To find the biaxial strain in the (001) plane at which Sc5AlN6 (C2/m) has a density of 4.268 g/cm³, within 0.007 g/cm³, a series of PBE calculations was run in Quantum ESPRESSO 7.5. Only the settings -0.8, 0, +0.8 and +1.6 % were available for the runs.

A first calculation at 0 % returns 4.218 g/cm³. At this point the result is too low. It is known that stretching a crystal usually lowers its density. This points the search toward -0.8 %, where the value is 4.263 g/cm³. The value is close enough to the target, and the search ends after two runs.